## Selection of a crystal with a target mean nearest-neighbour distance from crystals of four elements

Among 11 crystals of four elements, a crystal is sought whose mean nearest-neighbour distance equals 2.0275 Å to within 0.0300 Å. Candidates are calculated one after the other with PBE in VASP 6.6.1. Prior to the search, the mean atomic mass of each candidate is known. These values are given below.

\begin{tabular}{lr}
\hline
candidate & mean atomic mass (u) \\
\hline
BePb4Se4S (I4mm) & 118.58 \\
ZnPb3Te3Se (R3m) & 143.59 \\
LaTiSbO6 (P312) & 44.95 \\
InCuAu2Sb (P3m1) & 138.81 \\
TiSi2CO8 (P3) & 20.34 \\
Zn2CdSnO4 (C2/m) & 53.23 \\
Ti2V2Si3Sn (Pm) & 50.07 \\
MnFeNiPd (Pmmm) & 68.97 \\
Ga3InSb2As2 (Pm) & 89.67 \\
VZn2InAs4 (I-4) & 74.53 \\
Al6NiRh2Ru3 (Immm) & 60.80 \\
\hline
\end{tabular}

In earlier results for crystals of four elements, the mean atomic mass and the mean nearest-neighbour distance mostly rise together: a higher mean atomic mass goes with a larger mean nearest-neighbour distance. This is used to select candidates. Starting with Zn2CdSnO4, the calculation gives a mean nearest-neighbour distance of 2.1899 Å. With the value too high, LaTiSbO6 is chosen next for its lower mean atomic mass of 44.95 u. Its result is 2.0429 Å. This identifies the crystal sought, after two runs.